The question is: what biaxial strain in the (001) plane brings the maximum zone-centre phonon frequency without LO shift of Si (diamond) to 486 cm⁻¹, to within 1 cm⁻¹? The calculations use revPBE in SIESTA. Only the following settings can be used in a run: 0, +1, +2 and +3 %.

The first setting tried is 0 %, which gives 511 cm⁻¹. The result of the first run, made at the edge of the range of settings, was above the target. This leaves settings on one side only. Of these, +1 % is run next, with the result 500 cm⁻¹. A straight line through the last two runs reaches the target at about +2.3 %. The nearest available setting is +2 %, and it gives 494 cm⁻¹. A linear estimate from the last two runs puts the target near +3.3 %. We use the closest available setting, +3 %. It gives 486 cm⁻¹. This result is within the tolerance, and the search ends after four runs.